We look for the thickness of a film with (110) faces that brings the electron affinity of InSb (zinc blende) to 4.05 eV. A deviation of 0.03 eV is allowed. The method is PBE, in GPAW. The choice of setting is limited to 4.7, 9.4, 14.1 and 18.8 Å.

First run: 14.1 Å. Result: 3.92 eV. This is too low. One run does not show which way to go. So a second run is made at 18.8 Å. It gives 4.06 eV. That is close enough. The search took two runs.